## Finding the biaxial strain in its plane that gives CaH2O2 (single layer) a chosen film height

Which biaxial strain in its plane gives CaH2O2 (single layer) a film height of 4.282 Å, within 0.008 Å? We find out by calculation with r2SCAN in VASP. Runs are available only at -3, -1.5, 0, +1.5 and +3 %.

At 0 %, the first run yields 4.204 Å. The value lies below the target. One point does not fix the direction. So we try -3 % next, which gives 4.285 Å. The result is close enough to 4.282 Å. The search is complete after two runs. To hit exactly 4.282 Å, interpolation suggests a setting of about -2.89 %.